### Identifying crystals of three elements with a target Debye temperature

Using MACE 0.3.16 at the MACE-MPA-0 level, we calculate the Debye temperature of 13 crystals of three elements one at a time until a value of 454 K, within 20 K, is found.

Each candidate is listed below together with its mean atomic mass, which is known beforehand.

| candidate | structure | mean atomic mass (u) |
|---|---|---|
| LaTlSe2 | R-3m | 125.31 |
| Al2PN | P-4m2 | 24.74 |
| GdGaO3 | cubic perovskite | 54.99 |
| Al4AsP3 | Cm | 34.47 |
| Hf2SeS3 | Imm2 | 88.69 |
| LiCuH2 | I-42d | 18.13 |
| CoCuPt | I4mm | 105.85 |
| TiMo3N4 | P2/m | 48.97 |
| GeSn2C | P3m1 | 80.52 |
| GeSnO3 | Cm | 47.87 |
| Ga3In2Sb5 | R3m | 104.76 |
| LiZnGe | P6_3mc | 48.32 |
| BaSnO3 | cubic perovskite | 60.81 |

Previous results for crystals of three elements reveal an inverse correlation: those with a higher mean atomic mass mostly exhibit a lower Debye temperature. This informs the order of evaluation.

For the first candidate, Hf2SeS3, the calculated Debye temperature is 227 K. As this falls short of the target, a crystal with a lower mean atomic mass is chosen next: GeSnO3, with 47.87 u, which gives 303 K. Since the result lies below the target, the next candidate should have a lower mean atomic mass. The choice is LiCuH2 (18.13 u), giving 447 K. The result agrees with 454 K within the tolerance, so this crystal is the one sought.